I searched 14 crystals of space group R3m that contain oxygen for a band gap of 3.3 eV, with a tolerance of 0.2 eV, calculating one candidate at a time with SCAN in VASP. Here are the candidates with their known mean atomic mass:

| candidate | mean atomic mass (u) |
|---|---|
| KIO3 | 42.80 |
| NaGeNO | 31.41 |
| Al2O3 | 20.39 |
| K2IBrO6 | 38.10 |
| NaPCO | 20.49 |
| YAlO3 | 32.78 |
| LuGaO3 | 58.54 |
| GaInO3 | 46.51 |
| Sc2O3 | 27.58 |
| NaCNO | 16.25 |
| BaTiO3 | 46.64 |
| Ga2O3 | 37.49 |
| AlGaO3 | 28.94 |
| ZrAlAg2BO6 | 40.07 |

I chose the next candidate using a trend from earlier results: for crystals of space group R3m that contain oxygen, a higher mean atomic mass mostly means a smaller band gap.

First I calculated ZrAlAg2BO6 and got 1.4 eV.

To bring the value up, Sc2O3 is chosen for its lower mean atomic mass (27.58 u). Result: 3.4 eV.

This crystal is the one I was searching for.